The question here is at which pressure the lattice parameter a of AlNi2W (Heusler) reaches 5.755 Å, within 0.006 Å. We answer it with PET-OMAD-S calculations in UPET 0.3.1. Only the settings 0, 4, 8, 12 and 16 GPa were available for the runs.

A first calculation at 0 GPa gives a value of 5.850 Å. With the value too high, the choice of the next setting follows from the fact that pressure usually shortens the lattice parameters. Accordingly, 8 GPa is tried next, and it yields 5.783 Å. A straight line through the last two runs reaches the target at about 11.3 GPa. The nearest available setting is 12 GPa, which gives 5.753 Å. This is within the tolerance of the target, so the search ends here.